# On the biaxial strain in the (0001) plane needed for a given density in V2CO (R-3m)

At which biaxial strain in the (0001) plane does the density of V2CO (R-3m) reach 6.331 g/cm³, within 0.020 g/cm³? Calculations with PBEsol in VASP 6.6.1 answer this. Runs could be performed at -4.5, -3, -1.5 and 0 % and at no other settings.

Starting at 0 %, the value obtained is 5.985 g/cm³. Here the value was too low, and stretching a crystal usually lowers its density. The next setting chosen on that basis was -1.5 %, giving 6.094 g/cm³. The last two runs, joined by a straight line, point to about -4.8 %. The closest available setting, -4.5 %, gives 6.323 g/cm³. That result is within the tolerance, and no further runs were needed.